Which of 14 crystals of three elements has a minimum direct gap of 1.6 eV, within 0.2 eV? The minimum direct gap is calculated for one candidate at a time. The calculations use mBJ in VASP 6.6.1. The crystal structures were relaxed beforehand with r2SCAN.

For each candidate, the mean atomic mass is known in advance. It is shown below.

| candidate | structure | mean atomic mass (u) |
|---|---|---|
| GeC2O6 | C222 | 21.41 |
| ZnCd5Se6 | C2/m | 91.77 |
| KCuO | I4/mmm | 39.55 |
| GaAuS2 | R-3m | 82.70 |
| Y2AlN3 | Immm | 41.14 |
| ScIn3O6 | Cm | 48.54 |
| Pb3Se2S | C2/m | 135.27 |
| ScInN2 | C2/m | 46.95 |
| Zr3HfO8 | P-4m2 | 48.35 |
| AlInAs2 | I-42d | 72.91 |
| Cd4TeSe3 | Cm | 101.77 |
| Pb3As2O8 | C2 | 69.19 |
| ScVO4 | I4_1/a | 26.65 |
| V2Pb3O8 | C2 | 65.50 |

Earlier results for crystals of three elements show a trend. Those with a higher mean atomic mass mostly have a smaller minimum direct gap. This guides the choice. The search begins with GeC2O6. The minimum direct gap is 6.3 eV. The value is too high. The next crystal, Cd4TeSe3, has a higher mean atomic mass: 101.77 u. It gives 1.6 eV. This is the crystal we were looking for.